The question is which of 11 crystals of space group Cm has a band gap of 3.963 eV, within 0.200 eV. The band gap is calculated with PBE in Quantum ESPRESSO, one candidate at a time.

Each candidate has a known mean nearest-neighbour distance from previous calculations. The table shows these values.

| candidate | mean nearest-neighbour distance (Å) |
|---|---|
| Mg3CdO4 | 2.017 |
| LiCNO | 1.444 |
| AlIn3N4 | 2.037 |
| ZnHg2Se2S | 2.484 |
| Sc3CoBC3 | 1.880 |
| Al2Ni3Sb2 | 2.502 |
| Al5GaInAs6P | 2.469 |
| GaIn5Sb2As3P | 2.626 |
| Mg2TiSiO6 | 1.846 |
| ZnBe5O6 | 1.673 |
| Nb3W3C5 | 2.120 |

Candidates are chosen with one trend in mind. In earlier results for crystals of space group Cm, those with a larger mean nearest-neighbour distance mostly show a smaller band gap.

First, GaIn5Sb2As3P is calculated. It gives 0.000 eV. This lies below the target. Next is Mg2TiSiO6, whose mean nearest-neighbour distance is smaller, at 1.846 Å. Its result is 2.109 eV. The value falls short of the target. The search moves to a smaller mean nearest-neighbour distance. LiCNO has 1.444 Å and gives 4.821 eV. From a straight line through the last two results, the mean nearest-neighbour distance should be about 1.571 Å. ZnBe5O6, with 1.673 Å, is the nearest one left. It gives 4.082 eV. The search is complete after four runs. This crystal meets the target.